Candidates: 10 bismuth-doped crystals. Wanted: a substitution energy of 4.232 eV, allowing 0.100 eV. Each is calculated in turn with r2SCAN in VASP. The candidates and their distances to the site's neighbours, known from earlier runs:

| candidate | crystal structure | defect | mean distance to neighbours (Å) |
|---|---|---|---|
| Si7Sn | Amm2 | Bi-doped, cell of 32 atoms | 2.629 |
| Sn4Se3S5 | R3m | Bi-doped, cell of 24 atoms | 2.798 |
| ZnS | zinc blende | Bi-doped, cell of 32 atoms | 2.600 |
| Nb3Sn | Pm-3n | Bi-doped, cell of 32 atoms | 2.998 |
| HfSn3S8 | R-3m | Bi-doped, cell of 24 atoms | 2.720 |
| Hf4TiC2N3 | R3m | Bi-doped, cell of 30 atoms | 2.444 |
| Si7Ge | P3m1 | Bi-doped, cell of 32 atoms | 2.620 |
| AgCSN | Pnnm | Bi-doped, cell of 32 atoms | 2.229 |
| CdHg2Te3 | P3m1 | Bi-doped, cell of 24 atoms | 2.846 |
| NaAlTeS | Pmm2 | Bi-doped, cell of 32 atoms | 2.690 |

Earlier results for bismuth-doped crystals show that those with a larger distance to the site's neighbours mostly have a lower substitution energy. Used this to choose the next candidate.

1. For Bi-doped Si7Sn, taken first, the calculated substitution energy is 1.106 eV.
2. That is below the target. Moved to a smaller distance to the site's neighbours with Bi-doped Hf4TiC2N3, at 2.444 Å. Result: 8.626 eV.
3. A straight line through the last two results puts the target at a distance to the site's neighbours of about 2.552 Å. Nearest of those left is Bi-doped ZnS, at 2.600 Å, and it gives 4.201 eV.

Match found: this is the crystal that was looked for. Search closed.